Which of 14 films that contain arsenic has an ionisation energy of 5.137 eV, within 0.030 eV? To answer this, we calculated the ionisation energy of the candidates one at a time, with LDA in GPAW. The structures used here were relaxed beforehand with PBE. For each of the candidates, the band gap is available from previous calculations, as shown below.

```
candidate        crystal structure    film  band gap (eV)
AlGaAsN(11-20)                P3m1   5.3 Å          0.750
GaIn2As3(100)                 Imm2   8.5 Å          0.764
Ga4As3P(010)                    Cm  10.1 Å          0.863
GaIn2AsP2(100)                Imm2   8.3 Å          1.192
Al4As3F3(010)                   Cm   7.9 Å          1.763
Ga2SbAs(11-20)                 R3m  10.6 Å          0.381
InAs(110)              zinc blende  10.9 Å          0.454
In2SbAs(11-20)                P3m1   4.5 Å          1.489
Al6As5P(10-10)                P31m  18.1 Å          1.427
CdHgAsI(11-20)                 R3m   9.2 Å          1.072
Al4GaAsP4(010)                  Cm   3.9 Å          2.051
Al2SbAs(100)                 P-4m2  19.1 Å          0.604
AlGa3AsP3(010)                  Cm   7.9 Å          1.189
Ga3SbAs2(11-20)               P3m1  10.4 Å          0.597
```

Within films that contain arsenic, earlier results show the band gap and the ionisation energy rising together for the most part, with a larger band gap mostly meaning a higher ionisation energy, and this informed the order of the search.

The search opened with CdHgAsI(11-20), which gave 5.526 eV. Since the value lay above the target, the next candidate was InAs(110), which has a smaller band gap of 0.454 eV, and its calculation returned 5.063 eV. A straight line through the last two results puts the target at a band gap of about 0.553 eV. Of the remaining candidates, Ga3SbAs2(11-20) comes nearest with 0.597 eV, and it gave 4.979 eV. With Ga3SbAs2(11-20), the result moved away from the target instead of toward it, a reminder that the band gap does not decide everything. The search continued. As that fell short of the target, Ga4As3P(010) followed, a crystal with a larger band gap (0.863 eV), and it gave 5.152 eV. With this result the sought crystal had been found, and no further candidates were examined.